Exercise: which of 10 crystals that contain boron has an effective hole mass of 0.7 mₑ, within 0.1 mₑ? The effective hole mass is calculated one candidate at a time with PBE in CP2K.

Earlier calculations give the following values of minimum direct gap for the candidates.

```
candidate    structure  minimum direct gap (eV)
InBN2               Cm                     0.83
BP         zinc blende                     3.42
YScB2O6            R-3                     4.48
Al2Ga2BP5          R3m                     0.77
Sc4Ga3BN8           Pm                     2.31
AlGaBN3           P3m1                     3.22
AlGaBSb3        C222_1                     0.53
Sc2InBN4          R-3m                     1.78
GaInB2N4         P-42m                     1.74
GaB2Sb2As         Imm2                     1.26
```

For crystals that contain boron, earlier results indicate that the effective hole mass is mostly larger where the minimum direct gap is larger. The choice of candidates follows this trend.

A first calculation, for YScB2O6, yields an effective hole mass of 1.7 mₑ.

The result exceeds the target. We therefore choose Sc2InBN4, whose minimum direct gap is smaller (1.78 eV), and obtain 0.7 mₑ.

The result meets the target of 0.7 mₑ, so this is the crystal that was looked for.